## Finding the strain along [001] under uniaxial stress at which Ta3Nb5N8 (Imm2) reaches a set uniaxial stress

The aim is to find the strain along [001] under uniaxial stress at which Ta3Nb5N8 (Imm2) has a uniaxial stress of -12.552 GPa, to within 1.000 GPa. The runs use PBE in VASP. Only the settings -2.4, -1.2, +1.2 and +2.4 % are available, so the search is limited to these values.

The search opens with a run at +1.2 %, which gives 5.871 GPa. The value so far is too high. Since more stretching needs more tensile stress, we move to -1.2 %, which gives -6.301 GPa. A linear estimate based on the last two runs gives -2.4 %. Next is -2.4 %, the closest available setting, with a result of -12.797 GPa. That result is close enough to the target of -12.552 GPa, and we stop after three runs.